Which of 12 crystals that contain aluminium has a volume per atom of 25.581 Å³, within 0.600 Å³? The volume per atom is calculated with PBE in VASP 6.6.1, one candidate at a time. For all candidates the mean atomic mass is known in advance:

| candidate | structure | mean atomic mass (u) |
|---|---|---|
| AlNi | CsCl type | 43 |
| Al4In4SbAs7 | Pm | 76 |
| Y2AlN3 | P-3m1 | 41 |
| CaAl2PbO6 | P4/mmm | 40 |
| NdAlCo | Pnma | 77 |
| TaNbAl6 | C2/m | 54 |
| AlInSbN | Pmm2 | 69 |
| Li4AlGa3O8 | C2 | 24 |
| AlGaSbP | P3m1 | 62 |
| Al4NiCu3 | Im-3m | 45 |
| YAl2InAs4N8 | Cm | 42 |
| Al8Bi2SbAs5 | I-42m | 71 |

Earlier results for crystals that contain aluminium show that those with a higher mean atomic mass mostly have a larger volume per atom. This guides the choice of candidates.

The calculation for Al4NiCu3, the first candidate, gives a volume per atom of 12.959 Å³.

The last value is too low. Choosing a higher mean atomic mass leads to Al4In4SbAs7, with a mean atomic mass of 76 u, which gives 27.158 Å³.

From a linear estimate, the target corresponds to a mean atomic mass of roughly 73 u. We therefore calculate Al8Bi2SbAs5, whose mean atomic mass of 71 u is nearest to this, and obtain 26.511 Å³.

Linear estimate from the last two results: the target should lie at a mean atomic mass near 64 u. The closest remaining candidate is AlGaSbP, with 62 u. Its result is 25.283 Å³.

This matches the target of 25.581 Å³ within the tolerance. The crystal sought has been found.